For Co (P6_3/mmc), the share of Co replaced by Fe is adjusted until the calculated lattice parameter c lies within 0.0030 Å of 8.0803 Å. All runs use PET-OMat-S in UPET. Runs can be performed at 0, 2.78, 6.25 and 25 %, and at no other setting.

The first run, at 6.25 %, gives 8.0890 Å.

This is too high. A single run does not show the direction of change, so a second run is made at 2.78 %, giving 8.0750 Å.

The target 8.0803 Å is bracketed by the results for the adjacent settings 2.78 % and 6.25 %, and neither result is within the tolerance. Of the two, 2.78 % comes closer, at 8.0750 Å. Interpolating linearly, the target would be reached near 4.1 %.